This part of the data set asks which of 10 crystals of space group I-4 that contain selenium has a Debye temperature of 233.36 K, within 4.00 K. The Debye temperature is calculated for one candidate at a time with SevenNet-l3i5 in SevenNet 0.13.0. For every candidate, the mean atomic mass is already known. It is given in the following table.

| candidate | mean atomic mass (u) |
|---|---|
| LiSiBSe4 | 51.7 |
| ZnHg4Te4Se | 145.7 |
| AlAg2BSe4 | 71.2 |
| GaInCdSe4 | 87.5 |
| MgHg4Te4Se | 141.6 |
| CdHg4Te4Se | 150.4 |
| ZnCu2GeSe4 | 72.6 |
| Ga2CuAuSe4 | 89.5 |
| LiGa2CuSe4 | 65.7 |
| Cu2HgSnSe4 | 95.3 |

Among crystals of space group I-4 that contain selenium, earlier results suggest that the Debye temperature mostly falls as the mean atomic mass rises. The search uses this to choose the next candidate. The search begins with MgHg4Te4Se, which gives 137.70 K. Too low, so the next choice is LiGa2CuSe4, whose mean atomic mass is lower (65.7 u). The result is 234.93 K. The search stops here, since this crystal is the one that was looked for.